The search seeks, among 12 crystals that contain tin, one with a volume per atom of 12.0 Å³ to within 0.6 Å³, calculating each candidate in turn with MACE-MPA-0 in MACE 0.3.16. The table lists the known mean atomic mass of every candidate.

```
candidate            mean atomic mass (u)
Zr4TiSn3O16 (Pmm2)                     43
AuPdSn4Sb4 (C222)                     127
Si3GeSn2 (P3m1)                        66
IrSnO4 (Cmmm)                          62
HfSiSnO6 (P222_1)                      47
FeCo2SnC (P4/mmm)                      61
Sn2SeS (R-3m)                          87
HfSnPb2O6 (Pmm2)                       81
GeSnO3 (Amm2)                          48
HfSn3O8 (P3m1)                         55
Zn3CdSiSnO8 (R3m)                      42
In2CuSn3 (P6_3/mmc)                   108
```

Candidates are selected according to a trend among crystals that contain tin: earlier results show that a higher mean atomic mass mostly goes with a larger volume per atom.

1. GeSnO3 is taken first and gives 13.9 Å³.
2. To lower the result, Zr4TiSn3O16, with a lower mean atomic mass of 43 u, is calculated next: 12.8 Å³.
3. Too high, so the search turns to a lower mean atomic mass, choosing Zn3CdSiSnO8 (42 u), which gives 11.7 Å³.

This crystal is therefore the one sought, and the search ends.